Searching crystals that contain titanium for a wanted density

We search 11 crystals that contain titanium for a density of 5.582 g/cm³, within 0.100 g/cm³. Each candidate needs its own calculation. These use PBE in GPAW. For all candidates, the mean atomic mass is known in advance. It is listed below.

\begin{tabular}{lrr}
\hline
candidate & structure & mean atomic mass (u) \\
\hline
Ba2SrTi4PbO12 & Cm & 47.65 \\
TiO2 & Pbca & 26.62 \\
BaTi2PbO6 & Pmm2 & 53.63 \\
TiWO5 & Pm & 44.53 \\
HfTiPb2O6 & Amm2 & 73.68 \\
TiZnNi2 & Pmmm & 57.66 \\
YTiO3 & P6\_3/mmc & 36.95 \\
Ba2SrHfTi2O9 & P3m1 & 52.03 \\
Ti2AlCu & P4/mmm & 46.57 \\
BaNaTiBiO6 & F-43m & 51.32 \\
Ti2Al3Ru3 & P-4m2 & 59.99 \\
\hline
\end{tabular}

For crystals that contain titanium, earlier results link two properties. A higher mean atomic mass mostly comes with a higher density. We pick candidates with this in mind.

We begin with BaNaTiBiO6, which gives 6.222 g/cm³. Too high. We move to a lower mean atomic mass and choose TiWO5 (44.53 u). The result is 5.580 g/cm³. The result is close enough to the target. This crystal is the answer.